Using revTPSS in VASP 6.6.1, we calculated the ionisation energy of one candidate at a time, looking among 10 films that contain nitrogen for a value of 5.54 eV within 0.08 eV. The calculations started from structures that had been relaxed with r2SCAN. Earlier calculations had given the band gap for every candidate. These values are collected in the following table.

| candidate | crystal structure | film | band gap (eV) |
|---|---|---|---|
| KNO3(11-20) | R3m | 11.0 Å | 3.3 |
| YScInN3(110) | I4mm | 9.4 Å | 0.9 |
| CsCSN(100) | Pnma | 11.9 Å | 4.5 |
| Si3As3N(0001) | P6_3/m | 9.6 Å | 1.2 |
| NaTaN2(11-20) | R-3m | 9.3 Å | 1.6 |
| ScAl2InN4(11-20) | P3m1 | 8.3 Å | 1.5 |
| Sc3AlInN5(010) | Imm2 | 6.7 Å | 1.0 |
| AlN(10-10) | wurtzite | 8.1 Å | 2.7 |
| NaNO2(110) | Imm2 | 9.1 Å | 2.8 |
| LiSi2N3(110) | Cmc2_1 | 9.2 Å | 3.8 |

For films that contain nitrogen, earlier results indicated that a larger band gap mostly went with a higher ionisation energy. We used this to choose among the candidates.

Starting with NaTaN2(11-20), we found an ionisation energy of 3.77 eV. The value lay below the target, so the search moved to a larger band gap. For LiSi2N3(110), with 3.8 eV, the calculation gave 5.42 eV. The last value fell short of the target, so CsCSN(100), with its larger band gap of 4.5 eV, was calculated next, giving 5.58 eV. With the value inside the tolerance around the target of 5.54 eV, this crystal was the answer, found after three runs.